The maximum gap near the Fermi level of cadmium-doped crystals: finding a match to a target

The task: find which of 10 cadmium-doped crystals reaches a maximum gap near the Fermi level of 0.915 eV, within 0.090 eV, calculating one candidate at a time with rev-vdW-DF2 in VASP. Earlier calculations supply the following values of distance to the site's neighbours:

```
candidate   crystal structure                      defect  mean distance to neighbours (Å)
AgNO2                    Imm2  Cd-doped, cell of 32 atoms                           2.3924
MnPS3                    C2/m  Cd-doped, cell of 30 atoms                           2.7078
BiSbTe2Se                  Cm  Cd-doped, cell of 30 atoms                           3.0387
Sb2Te3                   R-3m  Cd-doped, cell of 35 atoms                           3.0749
Li2O             antifluorite  Cd-doped, cell of 48 atoms                           2.3160
Ga2In2Te3S               P3m1  Cd-doped, cell of 32 atoms                           2.8050
BiSb3Te5Se                R3m  Cd-doped, cell of 30 atoms                           3.0643
CrCl3                     R-3  Cd-doped, cell of 32 atoms                           2.6010
ScAlSe3                  P3m1  Cd-doped, cell of 35 atoms                           2.6377
Bi2BrClO2                P4mm  Cd-doped, cell of 24 atoms                           2.3791
```

Among cadmium-doped crystals, a larger distance to the site's neighbours mostly goes with lower values of maximum gap near the Fermi level, according to earlier results. The search uses this.

1. First comes Cd-doped Ga2In2Te3S, which gives 0.266 eV.
2. The value is too low, so Cd-doped ScAlSe3 is tried next for its smaller distance to the site's neighbours of 2.6377 Å. It gives 1.344 eV.
3. A straight line through the last two results puts the target at a distance to the site's neighbours of about 2.7043 Å. Of the crystals left, Cd-doped MnPS3 comes nearest (2.7078 Å), and it gives 0.939 eV.

The search therefore ends here with the crystal sought.